## Using pressure to adjust the volume per atom of SrHfP2 (R-3m)

For SrHfP2 (R-3m), the volume per atom depends on the pressure. We look for the setting that gives 22.639 Å³, within 0.030 Å³, using revPBE in SIESTA 5.4.2. Only a fixed set of settings can be run: 0, 0.5, 1, 1.5 and 2 GPa.

At 0 GPa, the starting point, the value comes out as 23.201 Å³. Here the result is too high. Since pressure lowers the volume per atom, we can tell where to look rather than guess. The next run uses 0.5 GPa, and it yields 23.049 Å³. The last two runs define a straight line. It meets the target at about 1.85 GPa, so we take the nearest setting, 2 GPa. The result is 22.620 Å³. The result lies within the tolerance, so no further runs are needed.